**Searching among crystals of three elements for a given elastic constant C33**

Among 12 crystals of three elements, the aim is to find one whose elastic constant C33 is 55.68 GPa, within 10.00 GPa. Each candidate is calculated in turn with PBE using CP2K 2026.2. For each candidate, the mean nearest-neighbour distance is already known from earlier calculations:

```
candidate  structure  mean nearest-neighbour distance (Å)
Y6SnPb        P4/mmm                                3.430
InBP2           P3m1                                2.144
LaScO3         P-6m2                                2.237
Si3Ge3Sn4        R3m                                2.569
LiNbBr3     P6_3/mmc                                2.551
B2PN            P3m1                                1.702
HfSiC2           R3m                                1.974
TaAl6W        P4/mmm                                2.768
AlTlSb2        P-4m2                                2.778
TiTaGe2         R-3m                                2.603
LaAlO3          R-3c                                2.040
TaGaC2           R3m                                2.023
```

In earlier results for crystals of three elements, mean nearest-neighbour distance and elastic constant C33 have mostly moved in opposite directions, a larger mean nearest-neighbour distance going with a lower elastic constant C33. This helps decide which candidate to try.

The calculation for InBP2, the first candidate, gives 245.25 GPa.

That is too high, so a crystal with a larger mean nearest-neighbour distance comes next: TiTaGe2, whose mean nearest-neighbour distance is 2.603 Å. It gives 161.90 GPa.

To bring the value down, a crystal with a larger mean nearest-neighbour distance is chosen: AlTlSb2, at 2.778 Å. It gives 55.04 GPa.

That matches the target of 55.68 GPa, and the search stops with this crystal.